The volume per atom of La2InAu2Ge (P3m1) should come to 25.406 Å³, within 0.006 Å³. The question is which strain along [1-100] under uniaxial stress achieves this, and PET-OMat-S calculations in UPET settle it. The calculations could be run only at 0, +1, +2 and +3 %.

At 0 %, the first calculation yields 25.336 Å³.
The value stands too low at this point. Because stretching a crystal usually gives it more volume, the right move is clear. The search goes to +2 %. There it finds 25.409 Å³.
It lies within the tolerance of the target. No further run is needed.
Interpolating between the calculated points gives about +1.92 % for exactly 25.406 Å³.